Which of these 13 crystals of space group P4/mmm that contain palladium has a net spin moment per atom of 2.080 μB, within 0.060 μB? To answer that, the candidates were calculated one at a time with r2SCAN in VASP 6.6.1. Before these calculations, the structures were relaxed with PBEsol, which is a different method from the one used for the values here.

Here is the density of states near the Fermi level of each candidate, taken from earlier calculations:

```json
[
  {"candidate": "FePd6Sb", "DOS within 0.2 eV of the Fermi level (states/eV per atom)": 0.5},
  {"candidate": "Fe5Co3Pd2", "DOS within 0.2 eV of the Fermi level (states/eV per atom)": 0.5},
  {"candidate": "Fe2PdPt", "DOS within 0.2 eV of the Fermi level (states/eV per atom)": 0.6},
  {"candidate": "CoPd", "DOS within 0.2 eV of the Fermi level (states/eV per atom)": 0.8},
  {"candidate": "Fe6NiPd", "DOS within 0.2 eV of the Fermi level (states/eV per atom)": 0.7},
  {"candidate": "FeCo2Pd", "DOS within 0.2 eV of the Fermi level (states/eV per atom)": 0.7},
  {"candidate": "CoPd3", "DOS within 0.2 eV of the Fermi level (states/eV per atom)": 0.8},
  {"candidate": "FePd6Pt", "DOS within 0.2 eV of the Fermi level (states/eV per atom)": 0.9},
  {"candidate": "Mn2CoPd", "DOS within 0.2 eV of the Fermi level (states/eV per atom)": 0.3},
  {"candidate": "Ni6PdPt", "DOS within 0.2 eV of the Fermi level (states/eV per atom)": 1.2},
  {"candidate": "FePd", "DOS within 0.2 eV of the Fermi level (states/eV per atom)": 0.6},
  {"candidate": "MnPd6Pt", "DOS within 0.2 eV of the Fermi level (states/eV per atom)": 1.1},
  {"candidate": "Fe2Ni2Pd5Si", "DOS within 0.2 eV of the Fermi level (states/eV per atom)": 0.9}
]
```

Among crystals of space group P4/mmm that contain palladium, a higher density of states near the Fermi level has mostly gone with a smaller net spin moment per atom in earlier results. I used that to guide the choice.

1. Starting with MnPd6Pt, the calculated net spin moment per atom is 0.827 μB.
2. The value is too low. Going to a lower density of states near the Fermi level leads to FePd at 0.6 states/eV per atom, which gives 1.730 μB.
3. This is less than the target, which points toward a lower density of states near the Fermi level. Fe5Co3Pd2, with 0.5 states/eV per atom, gives 2.101 μB.

This is close enough to the target of 2.080 μB, so the search ends here, after three runs.